# Screening crystals of the NiAs type for formation energy

Among 10 crystals of the NiAs type, one with a formation energy of −0.10 eV/atom within 0.02 eV/atom is sought. Candidates are calculated one after another using r2SCAN-L in VASP. The mean nearest-neighbour distance of every candidate is known from earlier calculations and is given in the following table.

| candidate | mean nearest-neighbour distance (Å) |
|---|---|
| PdTe | 2.8236 |
| AuSn | 2.8716 |
| MgS | 2.5886 |
| MoP | 2.4665 |
| AuBi | 2.9241 |
| AuSi | 2.6510 |
| AlSb | 2.8611 |
| AlP | 2.5135 |
| CrP | 2.3241 |
| AuPb | 2.9426 |

In earlier work on crystals of the NiAs type, crystals with a larger mean nearest-neighbour distance were mostly found to have a higher formation energy. The search uses this tendency to select candidates.

For the first candidate, MgS, the calculation gives −1.59 eV/atom. A result below the target calls for a crystal with a larger mean nearest-neighbour distance. The next candidate, AuPb (2.9426 Å), gives −0.11 eV/atom. With its result inside the tolerance, this crystal is the one sought, and no further candidates are examined.